**Tuning the minimum optical phonon frequency of SO2 (Aea2) through the pressure**

To find the pressure at which SO2 (Aea2) attains a minimum optical phonon frequency of 51 cm⁻¹, within 1 cm⁻¹, we performed a series of HSE06+D3 calculations with VASP. Since runs are possible only at 0, 1, 2 and 3 GPa, the answer is restricted to these values.

At 2 GPa, the initial run gives 69 cm⁻¹. This value is too high, and since a single run does not show in which direction to proceed, a second calculation was performed at 3 GPa, giving 76 cm⁻¹. The straight line defined by the last two results crosses the target at approximately -0.6 GPa, so the next run was made at 0 GPa, the nearest available setting. It yields 51 cm⁻¹. The result is thus within the tolerance, and the search concluded after three runs in total.